Biaxial strain in the (001) plane as a handle on the minimum direct gap of BaO2 (I4/mmm)

I looked for the biaxial strain in the (001) plane that brings the minimum direct gap of BaO2 (I4/mmm) to 2.156 eV, within 0.010 eV, using PBEsol in VASP 6.6.1. We can only run at -2.4, -1.2, 0, +1.2 and +2.4 %, which means the closest match among those is the best we can report.

First run: 0 %, giving 2.096 eV. The value is below the target, but a single run doesn't show the direction. A second run at -2.4 % gives 2.209 eV. Drawing a straight line through the last two results puts the target at roughly -1.3 %. The closest available setting, -1.2 %, gives 2.151 eV. That sits within the tolerance of the target, so no further runs are needed. Total: three runs.